Which strain along [001] under uniaxial stress gives BaSrHf2O6 (P4/mmm) a transverse strain of 0.181 %, within 0.040 %? Runs with SevenNet-l3i5 in SevenNet settle it. Only -2, -1, +1 and +2 % are available as settings for the runs.

At +2 %, the first result is -0.383 %. The value so far is too low. Since a crystal that is stretched in one direction usually shrinks across it, the next setting is -1 %, which gives 0.199 %. The result is close enough to 0.181 %, and the search ends here.